Our task is to find the strain along [110] under uniaxial stress at which MnFeCo3Ni3 (P4mm) has a volume per atom of 10.55 Å³, within 0.01 Å³. Calculations with PBEsol, run in VASP, will answer it. We can carry out runs at -1, 0, +1 and +2 % and at no other settings.

Our first calculation is made at +1 %. It gives 10.61 Å³.

So far the value is too high. Physics gives a clear hint here: stretching a crystal usually gives it more volume. Following that hint, we move to 0 % and obtain 10.55 Å³.

This is within the tolerance, and the search ends here after two runs.